The volume per atom across crystals of space group Pm and how to locate a target value

Among 13 crystals of space group Pm, we look for a volume per atom of 24.6 Å³, within 2.0 Å³. The volume per atom of each candidate is calculated in turn, with PBEsol in VASP.

The table below lists the mean atomic mass of each candidate, which is already known.

\begin{tabular}{lr}
\hline
candidate & mean atomic mass (u) \\
\hline
K16H & 37 \\
TiSi & 38 \\
Ba4Zr3HfO12 & 60 \\
HfC & 95 \\
Be16H & 9 \\
Al3InN4 & 31 \\
MgGaF5 & 27 \\
Y & 89 \\
CsI & 130 \\
K2AuH3 & 46 \\
Sr & 88 \\
K8Pt4H & 84 \\
GaIn3N4 & 59 \\
\hline
\end{tabular}

Earlier results for crystals of space group Pm suggest a trend: a higher mean atomic mass usually comes with a larger volume per atom. The choice of candidates follows this trend.

The first candidate is Al3InN4, and its volume per atom comes out as 11.6 Å³. Since we are below the target, we move to a higher mean atomic mass. The candidate is GaIn3N4 (59 u), and it gives 14.4 Å³. To bring the result up, we pick a crystal with a higher mean atomic mass, namely K8Pt4H at 84 u. The calculation gives 33.3 Å³. A straight line through the last two results puts the target at a mean atomic mass of about 72 u. Of the candidates left, Ba4Zr3HfO12 comes nearest, with 60 u, and it gives 14.6 Å³. After four runs, the search ends without a match. The results so far, together with the rule that guided the search, place the wanted crystal at a mean atomic mass between 60 u and 84 u, but none of the untried candidates falls in that range. The closest result was that of K8Pt4H, at 33.3 Å³.